Aim: to find the biaxial strain in the (0001) plane at which the band gap of GaInO3 (R3c) reaches 1.470 eV, within 0.030 eV. Method: PBE calculations in Quantum ESPRESSO. No setting other than -1.5, 0, +1.5 and +3 % can be used in the runs.

The first run is made at +1.5 % and gives 1.288 eV. Too low. To learn which direction raises it, the next run is at +3 %, which gives 1.065 eV.

The last two runs, joined by a straight line, place the target at about +0.3 %. At 0 %, the nearest setting available, the result is 1.475 eV. The result agrees with the target of 1.470 eV to within the tolerance, so the search is complete after three runs.